This section determines the pressure at which CoSi2 (fluorite) attains a mean nearest-neighbour distance of 2.3198 Å, within 0.0010 Å, using PBE calculations carried out in GPAW. Calculations are available at 0, 1.5, 3, 4.5 and 6 GPa and at no other settings.

The search opens with a run at 0 GPa, which gives 2.3261 Å. So far the result is too high. It is known that pressure usually brings the atoms closer together, and this points the search toward 3 GPa. The value there is 2.3135 Å.

A linear estimate from the last two results puts the target near 1.5 GPa. The closest setting that can be used is 1.5 GPa, where the result is 2.3197 Å. Since this falls within the tolerance, the search is complete.